Calculations with rev-vdW-DF2, carried out in CP2K, are used to find the pressure that brings the volume per atom of Ni7PtSi8 (Cm) to 12.283 Å³, within 0.030 Å³. Runs exist for 0, 2.5, 5 and 7.5 GPa only.

The first run, at 0 GPa, gives 12.560 Å³. Given that pressure lowers the volume per atom, and that the present result is too high, the search continues with 2.5 GPa. The value there is 12.381 Å³. Drawing a straight line through the two latest results puts the target near 3.9 GPa. At 5 GPa, the nearest setting, the result is 12.216 Å³. The target of 12.283 Å³ lies between the results for the neighbouring settings 2.5 GPa and 5 GPa, but neither result is within the tolerance. The closest is 5 GPa, with 12.216 Å³. A straight line between the two results reaches the target at about 4.0 GPa.